## Searching films that contain tellurium for a target ionisation energy

The aim is to find, among 12 films that contain tellurium, a crystal whose ionisation energy is 5.50 eV within 0.04 eV. We use PBE in CP2K and calculate one candidate at a time. The crystal structures were relaxed beforehand with PBEsol. Earlier calculations give the band gap for every candidate, as listed here.

```
candidate,crystal structure,film,band gap (eV)
Sn2TeSe(11-20),R-3m,8.6 Å,0.525
GeSnTeSe(010),Cm,6.3 Å,0.509
Zn2CdTe3(100),I-4m2,6.6 Å,1.508
LiScTe4(001),P2_1/c,7.0 Å,0.592
Cd2TeSe(11-20),P3m1,8.9 Å,1.636
GaAgTe2(110),I-42d,4.4 Å,1.836
Ge2SnTe2Se(11-20),P3m1,6.3 Å,0.388
Cd5HgTe3Se3(010),Cm,6.7 Å,1.306
GaInTe5(100),I-4,11.9 Å,0.963
BiSbTe2Se(010),Cm,8.5 Å,0.424
ZnCd2Te2S(11-20),P3m1,4.3 Å,2.306
Pb3TeSeS(11-20),P3m1,6.5 Å,0.537
```

Earlier results for films that contain tellurium show that those with a larger band gap mostly have a higher ionisation energy. This guides the choice of candidates.

For LiScTe4(001), the first candidate, the ionisation energy is 4.78 eV. This is too low, so we go to a crystal with a larger band gap: GaAgTe2(110), whose band gap is 1.836 eV. It gives 5.23 eV. Since the value is too low, we move to ZnCd2Te2S(11-20), which has a larger band gap (2.306 eV). The result is 5.48 eV. This crystal is the one we were looking for.